The task is to find the biaxial strain in the (100) plane that brings the volume per atom of Hf2TiNbC4 (C2/m) to 11.903 Å³. A deviation of up to 0.030 Å³ is accepted. We use PET-OMat-S in UPET 0.3.1. We can compute results at -1.6, -0.8, 0, +0.8 and +1.6 %, and at no other setting.

The search begins at 0 %, with a result of 11.662 Å³.

The current result is too low. Because stretching a crystal usually gives it more volume, the search turned to +0.8 %, which gave 11.790 Å³.

By a linear estimate from the last two runs, the target lies near +1.51 %. The closest setting is +1.6 %. Its result is 11.918 Å³.

The value falls within the tolerance. The search took three runs in all.